The question addressed was at what biaxial strain in the (001) plane the maximum atomic spin moment of Ca2HfMnBi4 (P-4m2) would be 3.354 μB, with a tolerance of 0.004 μB. It was answered by a series of PBEsol calculations in VASP 6.6.1. The calculations were restricted to -0.75, 0, +0.75 and +1.5 %, and no other settings were available.

The initial setting was 0 %, for which 3.385 μB was obtained. This was higher than the target. A single result did not show in which direction to move, so the calculation was repeated at +1.5 %, which gave 3.442 μB. A straight line through the last two results reached the target at about -0.82 %. The nearest available setting was -0.75 %, which gave 3.354 μB. The value was within the tolerance, so the search concluded after three runs.